# Work function of TiPtSi (Pnma) as a function of thickness of a film with (010) faces

The aim here is to find the thickness of a film with (010) faces at which TiPtSi (Pnma) has a work function of 4.324 eV, give or take 0.008 eV. Each run uses PBEsol in SIESTA. The structures used here had been relaxed beforehand with a different method, PBE. For this, the options are 3.8, 5.7, 7.6 and 9.5 Å, with nothing outside that list.

The search opens with a run at 9.5 Å. The result is 4.493 eV. Run one used an extreme setting, and its value was too high. That leaves settings on one side only, and 7.6 Å comes next, giving 4.459 eV. Since the last step helped but fell short, we continue to 3.8 Å. The result is 4.328 eV. This is close enough to 4.324 eV, and the search ends.